The goal is an electron affinity of 4.312 eV, within 0.080 eV. There are 12 films with (110) faces that contain selenium to choose from, and each is calculated with PBE in VASP 6.6.1 only when needed.

Before starting, look at the band gap of the candidates, which earlier calculations provide:

| candidate | crystal structure | film | band gap (eV) |
|---|---|---|---|
| GePbSe2(110) | P4/mmm | 9.0 Å | 0.5 |
| HgCdSe2(110) | Pmn2_1 | 11.4 Å | 0.7 |
| NaAgSe(110) | – | 10 Å, Ag at the surface | 0.5 |
| Ga2Ag2SeS3(110) | – | 8 Å, Se at the surface | 1.7 |
| CaSeO3(110) | Pnma | 5.2 Å | 4.5 |
| PbSe(110) | rock salt | 8.7 Å | 1.1 |
| MgPb2Te2Se(110) | I4mm | 12.6 Å | 0.6 |
| Cd3Se2S(110) | Cmc2_1 | 8.5 Å | 1.6 |
| InCuSe2(110) | I-42d | 6.2 Å | 0.8 |
| ZnBeSe2(110) | I-42d | 3.9 Å | 3.1 |
| GaCuSe2(110) | I-42d | 8.0 Å | 1.0 |
| PtSnSe4(110) | Imma | 5.4 Å | 0.1 |

Among films with (110) faces that contain selenium, earlier results show that a larger band gap mostly goes with a smaller electron affinity. We use this to choose the next candidate.

The first candidate is HgCdSe2(110), with an electron affinity of 4.816 eV.

With the value above the target, Cd3Se2S(110) is chosen for its larger band gap of 1.6 eV. It yields 4.316 eV.

Here the search ends, since this is the crystal we wanted.